# Searching crystals of space group I-4m2 for a wanted maximum zone-centre phonon frequency without LO shift

We search 12 crystals of space group I-4m2 for a maximum zone-centre phonon frequency without LO shift of 444.2 cm⁻¹, within 30.0 cm⁻¹. Each candidate needs its own calculation. These use PET-MAD-S 1.6 in UPET 0.3.1.

Previous calculations provide the bulk modulus for all candidates. They are listed in the following table.

| candidate | bulk modulus (GPa) |
|---|---|
| Ga2InAsP2 | 67.26 |
| GaIn2As2P | 60.32 |
| CaMgHN | 72.11 |
| Mg3Te2Se | 39.01 |
| Si4GeC5 | 201.29 |
| Zn3Cd2SeS4 | 65.57 |
| Al3As2P | 70.92 |
| Ga2CuAsS2 | 71.49 |
| Nb4CN2 | 237.92 |
| Ga2InSb3 | 45.39 |
| Zn3Te2Se | 50.29 |
| TiGaAgRu | 162.34 |

Earlier data on crystals of space group I-4m2 help here. In these, the maximum zone-centre phonon frequency without LO shift is mostly higher where the bulk modulus is higher. This tells us which candidate to try.

Ga2InSb3 is calculated first. Its maximum zone-centre phonon frequency without LO shift is 211.7 cm⁻¹. The result is below the target. The next candidate should have a higher bulk modulus. We take CaMgHN, whose bulk modulus is 72.11 GPa. It gives 1039.0 cm⁻¹. By a straight line through the last two results, we need a bulk modulus of about 52.90 GPa. Zn3Te2Se has 50.29 GPa, the nearest value left. Its result is 203.9 cm⁻¹. A straight line through the last two results puts the target at a bulk modulus of about 56.57 GPa. Of the remaining candidates, GaIn2As2P comes nearest, with 60.32 GPa. It gives 310.5 cm⁻¹. We are below the target. Next is Al3As2P, with a higher bulk modulus of 70.92 GPa. Its result is 428.4 cm⁻¹. The tolerance is met. We have found the crystal we were looking for.